We want the share of Y replaced by La that brings the density of YAs (rock salt) to 5.7 g/cm³, allowing 0.1 g/cm³ either way. Calculations with PBEsol in VASP settle this. Calculations are only available at the following settings: 0, 25, 75 and 100 %.

The first run, at 75 %, gives 6.1 g/cm³.
This is above the target, and one point is not enough to show which way to move. A second run at 25 % gives 5.9 g/cm³.
The last step went the right way but not far enough, so we go further, to 0 %. That gives 5.7 g/cm³.
That falls within the tolerance, which finishes the search after three runs.